## Selecting from crystals of space group I4_1/amd by density of states near the Fermi level

This search covers 9 crystals of space group I4_1/amd and targets a density of states near the Fermi level of 0.525 states/eV per atom within 0.008 states/eV per atom. The density of states near the Fermi level is calculated for each candidate in turn, with LDA in CP2K. The table below lists the mean nearest-neighbour distance for every candidate, taken from earlier calculations.

| candidate | mean nearest-neighbour distance (Å) |
|---|---|
| Al | 2.682 |
| Bi | 3.209 |
| Sn | 2.979 |
| In | 3.010 |
| Sb | 3.087 |
| MoB | 2.069 |
| Si | 2.472 |
| CaSi2 | 2.525 |
| Ti2N | 2.015 |

For crystals of space group I4_1/amd, earlier results suggest that the density of states near the Fermi level is mostly higher where the mean nearest-neighbour distance is larger, and the search follows this trend. Starting with Sb, we obtain a density of states near the Fermi level of 0.508 states/eV per atom. The result is below the target. Next is Bi, with a larger mean nearest-neighbour distance of 3.209 Å, giving 0.523 states/eV per atom. This is the crystal we were after, which completes the search.